### Solving for the biaxial strain in the (0001) plane at which W2Mo2Se5S3 (P3m1) reaches a target band gap

The question is at which biaxial strain in the (0001) plane the band gap of W2Mo2Se5S3 (P3m1) reaches 0.643 eV. A tolerance of 0.020 eV is allowed. Calculations with GFN1-xTB in tblite answer it. The available settings are -1.6, -0.8, 0, +0.8 and +1.6 %. No others can be used.

The first run is at 0 %. It gives 0.446 eV. Too low. A single run cannot show the direction. The next run is at -1.6 %. It yields 0.647 eV. This is within tolerance. The answer is -1.6 %, where the value is 0.647 eV. The search used two runs. Interpolated between runs, the exact target of 0.643 eV lies near -1.568 %.